The task is to find, among 10 crystals that contain phosphorus, a crystal whose estimated Vickers hardness is 6.8 GPa, within 0.1 GPa. Each candidate is calculated in turn with PBEsol as implemented in the unnamed plane-wave code.

For each candidate, the formation energy from earlier calculations is given in the table below.

```
candidate          formation energy (eV/atom)
Al3Ga5As4P4 (Cm)                        -0.41
Al4GaAsP4 (R3m)                         -0.51
Ga4SbAs2P (R3m)                         -0.25
Al2In2As3P (Pm)                         -0.31
In4AsP3 (P3m1)                          -0.19
GaIn5SbP5 (Pmm2)                        -0.18
In4SbAs2P (R3m)                         -0.14
Al2In4PN5 (P3m1)                        -0.25
In4As3P (Amm2)                          -0.19
In6Sb2AsP3 (P3m1)                       -0.11
```

Earlier results for crystals that contain phosphorus show that those with a higher formation energy mostly have a lower estimated Vickers hardness. This tendency guides the choice among the candidates. The search begins with Al2In2As3P. Its estimated Vickers hardness is 5.1 GPa. Since the result is too low, the next candidate should have a lower formation energy. We choose Al3Ga5As4P4, with -0.41 eV/atom, and obtain 6.9 GPa. No further crystals need to be examined, since this one meets the target within the tolerance.